Here the task is to find the biaxial strain in the (010) plane that brings the band gap of Cd2B2O5 (P-1) to 2.385 eV, with a tolerance of 0.005 eV. The runs are done with PBE+D3 in SIESTA 5.4.2. I should add that the structures themselves were relaxed earlier with PBE, not with the method used for these values. The runs I have available cover 0, +0.5, +1 and +1.5 % and nothing in between.

To start, I take 0 % and get 2.490 eV. My first run used a setting at one end of the range, and the value came out too high. That leaves settings on one side only, so I try +1 % next, which gives 2.423 eV. A straight line through the last two runs reaches the target at about +1.57 %. The nearest setting available is +1.5 %, which gives 2.388 eV. That meets the target 2.385 eV within the tolerance, and I stop.